The task is to find the pressure at which InN (wurtzite) has a volume per atom of 15.33 Å³, within 0.03 Å³. I use LDA in SIESTA for the calculations. Keep in mind that the calculations cover just 0, 1.5, 3 and 6 GPa. Values in between were not computed.

My first run, at 1.5 GPa, gives 15.16 Å³. The value so far is too low. Since pressure lowers the volume per atom, I know which side to search on, and I try 0 GPa next. It gives 15.33 Å³. The result lies within the tolerance, so I am done after two runs.